I searched for the strain along [110] under uniaxial stress at which the density of LaIr2 (cubic Laves) is 14.88 g/cm³, give or take 0.01 g/cm³, using PBE in VASP 6.6.1. Runs are possible at -1.2, 0, +1.2 and +2.4 % and at no setting in between.

At 0 %, the first result was 15.00 g/cm³. With the current value too high, and given that stretching a crystal usually lowers its density, the sensible next step was +1.2 %. It produced 14.94 g/cm³. A straight line through the last two runs reaches the target at about +2.4 %. The nearest setting available is +2.4 %, which gave 14.87 g/cm³. With that, the target of 14.88 g/cm³ is met within the tolerance, and the search is done.